**Selection from crystals that contain strontium by volume per atom**

Among 16 crystals that contain strontium, the aim is a volume per atom of 13.10 Å³ (tolerance 0.10 Å³). Candidates are calculated one by one using PBE+U in SIESTA 5.4.2.

The following table gives the known mean atomic mass of every candidate.

\begin{tabular}{lrr}
\hline
candidate & structure & mean atomic mass (u) \\
\hline
Sr3HfTi2O9 & P4/mmm & 45.41 \\
Sr3ZrTi2O9 & P4/mmm & 39.59 \\
Sr2ZrTiO6 & P4/mmm & 41.03 \\
BaSrVSnO6 & P3m1 & 49.06 \\
SrCaZr2O6 & P4/mmm & 40.61 \\
Sr3Ti2PbO9 & P4/mmm & 47.32 \\
Cs2SrV4O12 & P4/mmm & 39.43 \\
SrCaTi2O6 & P4/mmm & 31.94 \\
BaSrHf2O6 & Cmmm & 67.79 \\
Sr2ZrHfO6 & I4/m & 54.09 \\
BaSrTi2O6 & Fm-3m & 41.67 \\
BaSrZr2O6 & Amm2 & 50.34 \\
Sr2HfSnO6 & I4/m & 56.84 \\
SrCaSn2O6 & Imm2 & 46.11 \\
BaSrZrTiO6 & Pmmm & 46.00 \\
SrTiO3 & cubic perovskite & 36.70 \\
\hline
\end{tabular}

Prior data on crystals that contain strontium link a higher mean atomic mass with a larger volume per atom in most cases. This relation directs the search.

We start with Sr3Ti2PbO9, which gives 13.63 Å³.

Since the value lies above the target, we choose Sr3HfTi2O9, a crystal with a lower mean atomic mass (45.41 u). It returns 13.07 Å³.

With the target of 13.10 Å³ met, this crystal is the one sought, found after two runs.